The task is to identify which of 10 crystals of space group Cm has a band gap of 2.48 eV, within 0.10 eV. The band gap is calculated with LDA in SIESTA, one candidate at a time. The mean atomic mass of each candidate is already known and is listed below.

\begin{tabular}{lr}
\hline
candidate & mean atomic mass (u) \\
\hline
AlGaSe3 & 67 \\
ScAlIn2O6 & 40 \\
AlInSe2 & 75 \\
In4CoAg6Au & 114 \\
B4PN3 & 15 \\
Pt3Se5S & 112 \\
Ga3As2P & 65 \\
Mg2SiGeO6 & 25 \\
Ga3SbAs2P2 & 68 \\
AlB3N4 & 14 \\
\hline
\end{tabular}

For crystals of space group Cm, earlier results indicate that the band gap is mostly smaller where the mean atomic mass is higher. This trend is used to choose the next candidate.

The search begins with AlInSe2, which gives 1.05 eV.

As the result falls short of the target, the next candidate should have a lower mean atomic mass. Mg2SiGeO6, at 25 u, is chosen and yields 3.32 eV.

Drawing a straight line through the two most recent results, one expects the target at a mean atomic mass of roughly 44 u. Among those left, ScAlIn2O6 (40 u) is nearest, and its result is 2.47 eV.

For ScAlIn2O6 the result is 2.47 eV, sufficiently close to 2.48 eV, and the search concludes after three runs.